The aim is to find, among 8 crystals that contain aluminium, a crystal whose band gap is 2.84 eV to within 0.10 eV. Each candidate is calculated in turn with LAK using VASP 6.6.1. The crystal structures were relaxed beforehand with PBE. Below are the candidates together with their mean atomic mass, which is known already.

| candidate | structure | mean atomic mass (u) |
|---|---|---|
| AlIn3Sb2As2 | Cm | 95.6 |
| Al2GaSbN2 | P2_1 | 45.6 |
| Lu2Zr3Al3 | Amm2 | 88.1 |
| ScAl3B2N6 | P3m1 | 19.3 |
| Al4Ga4P7N | Cm | 38.6 |
| NbAlO4 | P-4m2 | 30.6 |
| Al2InSb3 | P3m1 | 89.0 |
| TiAlNiCu | P4mm | 49.3 |

For crystals that contain aluminium, earlier results show that the band gap is mostly smaller where the mean atomic mass is higher, so the search follows that trend.

For the first candidate, Al2GaSbN2, the calculated band gap is 1.04 eV. The value falls short, so the next choice is ScAl3B2N6, whose mean atomic mass of 19.3 u is lower. Its result is 2.89 eV. This is the one we were after, which ends the search after two runs.